**PdPt3Si3Ge (Pm): volume per atom against biaxial strain in the (010) plane**

At which biaxial strain in the (010) plane does the volume per atom of PdPt3Si3Ge (Pm) reach 15.15 Å³, within 0.01 Å³? Calculations with PBEsol in GPAW 26.7.0 answer this. The runs are limited to -0.5, 0, +0.5 and +1 %.

A run at 0 % comes first. It gives 15.19 Å³. So far the result is too high. Since stretching a crystal usually gives it more volume, the next run uses -0.5 %. The result is 15.13 Å³. Between -0.5 % and 0 % the result passes the target of 15.15 Å³. Still, neither setting comes within the tolerance. We report -0.5 %, with 15.13 Å³, as the closest. The target would be reached at about -0.33 % on a straight line between them.